# Setting the shear strain between [001] and [110] to reach a target mean nearest-neighbour distance in Ag (fcc)

Using PBEsol in the unnamed plane-wave code, we searched for the shear strain between [001] and [110] at which Ag (fcc) has a mean nearest-neighbour distance of 2.867 Å, within 0.002 Å. Only 0, +1.5, +3 and +4.5 % are available as settings for the runs.

At +3 %, the result is 2.835 Å. Too low. The next run, at +1.5 %, shows which way to go: it gives 2.850 Å. The linear estimate is −0.2 %. The nearest setting we can use is 0 %. It gives 2.866 Å. The result is close enough to 2.867 Å, so no further runs were needed.

The table summarizes the runs described above in chronological order.

```
strain (%)  mean nearest-neighbour distance (Å)
3                                         2.835
1.5                                       2.850
0                                         2.866
```